Here are 12 crystals of space group Pm that contain nitrogen. We want one whose bulk modulus comes to 56 GPa, within 10 GPa. Candidates are calculated one after another with MACE-MPA-0 in MACE. Each candidate's formation energy is already known from past calculations. The table gathers them in one place.

\begin{tabular}{lr}
\hline
candidate & formation energy (eV/atom) \\
\hline
ZrTiMoN3 & -1.244 \\
Zr4HfVN6 & -1.608 \\
Ga6As4PN & -0.279 \\
Al6As4PN & -0.531 \\
ScAl2InN4 & -1.086 \\
Li10PNCl4 & -1.182 \\
Ti2Nb2CN & -0.876 \\
TiAl3N4 & -1.395 \\
Sc2GaAsN4 & -0.828 \\
TiNbWN3 & -0.972 \\
AlGa5Sb3N3 & -0.118 \\
TaNbN2 & -1.003 \\
\hline
\end{tabular}

For crystals of space group Pm that contain nitrogen, the formation energy and the bulk modulus tend to move in opposite directions. Earlier results show that a higher formation energy mostly means a lower bulk modulus. The search follows that hint.

We start with Zr4HfVN6. The calculation gives 234 GPa. The result is too high. The next pick is Ti2Nb2CN, with a higher formation energy of -0.876 eV/atom. It returns 216 GPa. That is too high, so the next candidate should have a higher formation energy. The choice is Ga6As4PN, whose formation energy is -0.279 eV/atom. It gives 70 GPa. Following a straight line through the last two points leads to a formation energy of about -0.222 eV/atom. Among the remaining crystals, AlGa5Sb3N3 is closest, at -0.118 eV/atom. It yields 23 GPa. What the search needed was a crystal with a formation energy between -0.279 eV/atom and -0.118 eV/atom. Both the results so far and the rule guiding the search point to that range. Among the candidates not yet tried, none lies inside it. Ga6As4PN came nearest, with 70 GPa.